Log: mean nearest-neighbour distance of Al2CoNi (P4/mmm) as a function of pressure

Target for Al2CoNi (P4/mmm): a mean nearest-neighbour distance of 2.471 Å, within 0.001 Å. I change the pressure and calculate each setting with PBE in CP2K. I can only run the calculations at 0, 1.5, 3, 4.5 and 6 GPa.

Starting at 6 GPa, I get 2.455 Å. Result is too low. From physics, pressure usually brings the atoms closer together. Next I ran 3 GPa, and it gave 2.469 Å.

Right direction, not far enough. Next is 1.5 GPa, further on, which gives 2.475 Å. No setting hits the target. 1.5 GPa and 3 GPa are neighbours, and 2.471 Å lies between their results, but neither is within tolerance. The closest is 3 GPa with 2.469 Å. A straight line between the two reaches 2.471 Å at about 2.5 GPa.